### Adjusting the biaxial strain in the (001) plane to set the band gap of Hg2SO4 (P2/c)

The task here is to find the biaxial strain in the (001) plane at which the band gap of Hg2SO4 (P2/c) comes to 1.90 eV, within 0.01 eV. We answer it by calculation with rev-vdW-DF2 in VASP. We are restricted to the settings -1.2, 0, +1.2 and +2.4 %, since these are the only ones for which calculations can be run.

We begin at 0 % and obtain 1.84 eV. The result falls short of the target. One run cannot show the direction, so we try +1.2 % as well and obtain 1.77 eV. A straight line through the last two points meets the target at about -1.0 %. The nearest available setting, -1.2 %, yields 1.90 eV. With this result inside the tolerance, the search is complete. It took three runs.